This search covers 10 sulfur-doped crystals. The target is a substitution energy of 1.6 eV, within 0.2 eV. We run MACE-MPA-0 in MACE for one candidate at a time.

Here is the distance to the site's neighbours for each candidate, taken from earlier calculations.

| candidate | crystal structure | defect | mean distance to neighbours (Å) |
|---|---|---|---|
| Sr3Ti2O7 | I4/mmm | S-doped, cell of 48 atoms | 2.3257 |
| Hf5C3N2 | R-3m | S-doped, cell of 30 atoms | 2.4769 |
| ZnSnSb2 | I-42d | S-doped, cell of 32 atoms | 2.5829 |
| AlP | Imm2 | S-doped, −1% biaxial strain in the (110) plane, cell of 32 atoms | 2.4464 |
| BN | wurtzite | S-doped, cell of 72 atoms | 1.7920 |
| GaAlP2 | R3m | S-doped, cell of 28 atoms | 2.3762 |
| Mg6SnPbO2 | Fm-3m | S-doped, cell of 30 atoms | 2.4556 |
| GaAs | wurtzite | S-doped, cell of 48 atoms | 2.5111 |
| Al2In2PN3 | Cm | S-doped, cell of 32 atoms | 2.3527 |
| LiI | NiAs type | S-doped, cell of 48 atoms | 2.4378 |

Among sulfur-doped crystals, the substitution energy is mostly lower where the distance to the site's neighbours is larger. This is known from earlier results. We choose candidates with it in mind. The first candidate is S-doped Mg6SnPbO2. The calculation gives 3.7 eV. The result is too high. Next comes a crystal with a larger distance to the site's neighbours. We take S-doped ZnSnSb2 (2.5829 Å) and get -0.4 eV. From the last two points, a straight line suggests a distance to the site's neighbours near 2.5208 Å. We take S-doped GaAs, which has 2.5111 Å. The result is -0.2 eV. Too low. We move to a smaller distance to the site's neighbours and choose S-doped Hf5C3N2, whose distance to the site's neighbours is 2.4769 Å. The result is -0.1 eV. We made four runs toward the target of 1.6 eV. None of them found the wanted crystal. By the search rule and these results, its distance to the site's neighbours should be between 2.4556 Å and 2.4769 Å. There is no untried candidate in this range. The closest was S-doped Hf5C3N2, with -0.1 eV.